The exercise asked at which share of In replaced by Al the bulk modulus of InP (zinc blende) reached 70.4 GPa, within 1.0 GPa. Calculations with PBE in CP2K were used to answer it. Runs could be carried out only at 0, 25, 50, 75 and 100 %, so the search was restricted to these settings.

The search started with a run at 25 %, which gave 64.6 GPa. Too low, but one run alone did not reveal which way to move. A run at 75 % followed and gave 75.6 GPa. A straight line through the last two runs reached the target at about 51 %. The nearest available setting was 50 %, which gave 70.1 GPa. The result was close enough to 70.4 GPa, within the tolerance, and the search stopped here.